AgGaS2 (I-42d), maximum zone-centre phonon frequency without LO shift. Want 358.99 cm⁻¹, within 1.00 cm⁻¹. Will scan pressure. PBEsol calculations in the unnamed plane-wave code. We can compute at 0, 1, 2 and 4 GPa and at no other settings.

First run at 0 GPa: 351.48 cm⁻¹. Too low at the first run, which sat at the edge of the settings. So we can only go one way. The next run uses 1 GPa. Result: 359.10 cm⁻¹. Close enough to 358.99 cm⁻¹. Search done after two runs.